The question was which of 11 crystals that contain strontium had an elastic constant C12 of 15 GPa, within 3 GPa. The elastic constant C12 was calculated with PBE in Quantum ESPRESSO 7.5, one candidate at a time. For each candidate, the volume per atom was available from previous calculations, as the table shows.

```
candidate	volume per atom (Å³)
Sr2Si (antifluorite)	37.080
SrO (rock salt)	17.442
SrMoO3 (cubic perovskite)	12.773
SrTaO3 (cubic perovskite)	13.411
SrBr2 (fluorite)	34.436
SrC2 (I4/mmm)	19.255
Sr2NF (R-3m)	19.319
Sr2N (R-3m)	29.856
SrGa2P2 (P6_3/mmc)	22.892
SrHf2PbO6 (P4/mmm)	14.367
KSrCl3 (P4/mbm)	33.938
```

For crystals that contain strontium, earlier work had found that the elastic constant C12 tended to be lower when the volume per atom was larger. This served as a guide in choosing candidates. The first crystal calculated was SrTaO3. Its elastic constant C12 came out at 88 GPa. Since the result was too high, the search moved to SrBr2, a crystal with a larger volume per atom of 34.436 Å³. Its value was 13 GPa. It was thus the crystal that had been looked for, with a result matching the target of 15 GPa.